### Finding the strain along [001] under uniaxial stress at which YSc2InN4 (I-4m2) reaches the wanted density

The question here is at which strain along [001] under uniaxial stress the density of YSc2InN4 (I-4m2) reaches 5.961 g/cm³, within 0.004 g/cm³. I answered it with PBEsol calculations in Quantum ESPRESSO 7.5. I should say that runs are possible at -3, -2, -1 and 0 % and at nothing in between.

The first run was at 0 %, with a result of 5.876 g/cm³. Up to now the value is too low. It is known that stretching a crystal usually lowers its density. Following that, the search moves on to −2 %, where the result is 5.932 g/cm³. Going by a straight line through the last two points, the target should be reached near −3.0 %. The nearest available setting, −3 %, gave 5.959 g/cm³. This result is close enough to 5.961 g/cm³, so no further runs are needed. The search took three runs in total.